# Search for a prescribed formation energy among crystals that contain magnesium

This search identifies, among 9 crystals that contain magnesium, a crystal whose formation energy equals −1.60 eV/atom within 0.05 eV/atom, calculating one candidate at a time (r2SCAN-L, VASP). The table gives the known mean atomic mass of every candidate.

```
candidate	structure	mean atomic mass (u)
Ca2MgS3	Cc	33.4
MgZrN2	P3m1	35.9
MgCu3O4	Pm-3m	34.9
Mg4CdSe3S2	I-4m2	51.1
MgZnO2	P-4m2	30.4
Mg2ScCuS4	I-42m	35.7
MgS	P6_3mc	28.2
LaMg3	Fm-3m	53.0
MgHgTe2	I-42d	120.0
```

Earlier results for crystals that contain magnesium show that a higher mean atomic mass mostly goes with a higher formation energy, which guides the choice.

For MgHgTe2, the first candidate, the formation energy is −0.55 eV/atom.

This is too high, so a crystal with a lower mean atomic mass follows: LaMg3 (53.0 u), giving −0.15 eV/atom.

The result of LaMg3 moved away from the target, against the rule of thumb, so the mean atomic mass is not all that counts. The search continues. To lower the result, the next candidate has a lower mean atomic mass: MgS at 28.2 u, yielding −1.60 eV/atom.

With this result, the crystal matching −1.60 eV/atom is found.